## Finding the strain along [001] under uniaxial stress that gives Hf4Ni7Ge6 (Im-3m) a set density

At which strain along [001] under uniaxial stress would the density of Hf4Ni7Ge6 (Im-3m) come to 10.701 g/cm³, within 0.004 g/cm³? We answered this with r2SCAN runs in VASP 6.6.1. The search was limited to the settings for which runs were possible, namely -0.8, 0, +0.8 and +1.6 %.

We started at 0 %, which gave 10.758 g/cm³. The result so far was too high. It is known that stretching a crystal usually lowers its density, so +1.6 % was chosen next and gave 10.703 g/cm³. The value was within the tolerance, which ended the search.